For AlAg (WC type), the biaxial strain in the (0001) plane is sought that brings the mean nearest-neighbour distance to 2.7870 Å, within 0.0007 Å, using PET-MAD-S 1.6 calculations in UPET. Only the settings 0, +0.8, +1.6 and +2.4 % can be computed.

The first run, at +1.6 %, gives 2.7905 Å.
The value lies above the target. With one point the direction is unknown, so a second run follows at +0.8 %, giving 2.7953 Å.
Drawing a straight line through the last two points puts the target near +2.18 %. At +2.4 %, the nearest available setting, the value is 2.7865 Å.
This is within the tolerance, so the search ends.

Each run mentioned above appears in the table below, earliest first.

| strain (%) | mean nearest-neighbour distance (Å) |
|---|---|
| 1.6 | 2.7905 |
| 0.8 | 2.7953 |
| 2.4 | 2.7865 |